**Finding a crystal of chosen formation energy among crystals that contain indium**

The aim is to find, among 9 crystals that contain indium, one with a formation energy of −0.4166 eV/atom, to within 0.0600 eV/atom. The formation energy is calculated with r2SCAN+D3(BJ)-ATM in the unnamed plane-wave code, one candidate at a time.

Earlier calculations give the following mean nearest-neighbour distance for each candidate.

```
candidate  structure  mean nearest-neighbour distance (Å)
In2SeS        Pmn2_1                                 2.57
In4AsP3         P3m1                                 2.56
Al2InP2N        P3m1                                 2.25
In4Bi3Sb       P-43m                                 2.87
Ga3InO6          R-3                                 1.95
CuInS2         P-4m2                                 2.35
ScInN2          P3m1                                 2.11
In2CuAsS2      I-4m2                                 2.44
Sc4InN5       I4/mmm                                 2.23
```

Earlier results for crystals that contain indium show that those with a larger mean nearest-neighbour distance mostly have a higher formation energy, which guides the choice.

The first candidate is In2CuAsS2, with a formation energy of −0.5530 eV/atom. As the value is below the target, In4AsP3 is chosen next for its larger mean nearest-neighbour distance of 2.56 Å. It yields −0.3580 eV/atom. The search ends with this crystal, which meets the target after two runs.